The question here is at which biaxial strain in the (0001) plane the volume per atom of TiMoN2 (P-3m1) reaches 9.91 Å³, within 0.01 Å³. Calculations with PET-OMat-S in UPET answer it. Keep in mind that we can only run the calculations at 0, +0.5, +1 and +1.5 %, so the answer has to be one of those settings.

At +0.5 %, the starting point, the result is 9.98 Å³. The current result is too high, and stretching a crystal usually gives it more volume. Putting those two together, the next setting to try was 0 %. It gave 9.92 Å³. Since this is within the tolerance, the search is finished, with two runs in total.